**Density of Pd2Si (P6_3/mmc) as a function of pressure**

The question is which pressure brings the density of Pd2Si (P6_3/mmc) to 9.496 g/cm³, within 0.010 g/cm³. It is answered by r2SCAN calculations carried out with VASP. Runs are available at 0, 1.5, 3, 4.5 and 6 GPa and at no intermediate or further settings.

The run at 0 GPa is the first and gives 9.422 g/cm³. Because pressure raises the density, a value that is too low indicates which side to search. The next setting was 1.5 GPa, and the result was 9.501 g/cm³. Since this is close enough to 9.496 g/cm³, the search is complete.